Which uniaxial strain along x gives TiO2 (anatase) the minimum direct gap we want?

At which uniaxial strain along x does the minimum direct gap of TiO2 (anatase) reach 2.46 eV, within 0.01 eV? I answer this with LDA calculations in the unnamed code. For this exercise, runs are possible at -3, -2.4, -1.8, -1.2, -0.6 and 0 % only.

I begin with -1.8 %, which yields 2.49 eV. The value is above the target. With a single run I cannot tell the direction, so I try 0 % next and get 2.44 eV. Drawing a straight line through the last two results, I expect the target near -0.72 %. I run the closest available setting, -0.6 %, and get 2.46 eV. That is within the tolerance, which ends the search.